### On the pressure at which CsRbSr2I6 (P4/mmm) attains a set band gap

For CsRbSr2I6 (P4/mmm), the pressure is varied until the band gap equals 3.60 eV within 0.01 eV. All runs use PBE in VASP. The geometries used here come from an earlier relaxation with PBEsol. Only the settings 0, 1, 2 and 4 GPa can be used for runs.

The search begins at 0 GPa, which gives 3.53 eV. An extreme setting was used first and produced a result below the target. Only one side of the range is left to search. 1 GPa gave 3.60 eV. This result lies within the tolerance, so no further runs are needed. Total: two runs.